Which of 12 crystals of space group C2/m has a formation energy of -1.09 eV/atom, within 0.09 eV/atom? To answer this, the formation energy is calculated for one candidate at a time with WC in SIESTA.

Earlier calculations give the mean nearest-neighbour distance of each candidate, as listed below.

```
candidate   mean nearest-neighbour distance (Å)
SiGe3O8                                    1.84
Ge5Sn2Te7                                  2.99
Zr3Ti4N7                                   2.14
Cs4NiPdSb4                                 2.96
HfPtSn2Se8                                 2.61
Sr2MgB2Se6                                 2.24
HfTi2N3                                    2.11
Nb5Ag3                                     2.65
Al3Ag                                      2.83
TaAlO4                                     1.87
CdCuS2                                     2.38
Mg2Mn3O8                                   1.90
```

For crystals of space group C2/m, earlier results indicate that the formation energy is mostly higher where the mean nearest-neighbour distance is larger. This trend guides the choice.

The first candidate is Cs4NiPdSb4, with a calculated formation energy of -0.48 eV/atom. This is too high, so a crystal with a smaller mean nearest-neighbour distance comes next: Nb5Ag3, whose mean nearest-neighbour distance is 2.65 Å. It gives 0.30 eV/atom. The result for Nb5Ag3 moved away from the target, against the rule of thumb, so the mean nearest-neighbour distance is not all that determines the outcome. The search continues. A smaller mean nearest-neighbour distance is needed after this high result, and HfTi2N3, at 2.11 Å, is calculated next, giving -2.15 eV/atom. A linear estimate puts the target at a mean nearest-neighbour distance of about 2.34 Å. Of the remaining crystals, CdCuS2 is nearest, at 2.38 Å, and it yields -0.31 eV/atom. From a straight line through the two latest points, a mean nearest-neighbour distance of about 2.27 Å is expected to meet the target. Next comes Sr2MgB2Se6, whose mean nearest-neighbour distance of 2.24 Å is the closest available, with a result of -1.03 eV/atom. Since its value falls within the tolerance, this crystal is the one sought.